# Finding the share of Al replaced by Sn at which Al2Cu (I4/mcm) reaches a target maximum zone-centre vibration frequency

Finding the share of Al replaced by Sn at which the maximum zone-centre vibration frequency of Al2Cu (I4/mcm) is 216.9 cm⁻¹, within 8.0 cm⁻¹, took several PET-OMat-S calculations in UPET, which I describe below. I should add that I can only run the calculations at 0, 25, 50, 75 and 100 % and at nothing in between.

I started at 100 % and got 140.4 cm⁻¹. With the first run at the very end of the range and its value too low, there was just one direction left to go. 50 % came next and gave 215.7 cm⁻¹. Since this lies within the tolerance, the search was complete after two runs.